To find out which share of Al replaced by Ga gives LiAlO2 (R3m) a lattice parameter a of 3.14 Å, within 0.01 Å, we carry out a series of MACE-MPA-0 calculations in MACE 0.3.16. Calculations are available only at the following settings: 0, 33.3, 66.7 and 100 %.

The search opens with a run at 66.7 %, which gives 3.11 Å. The value is below the target, but a single run does not show the direction, so we try 100 % next and obtain 3.14 Å. This is within the tolerance, so the search ends here after two runs.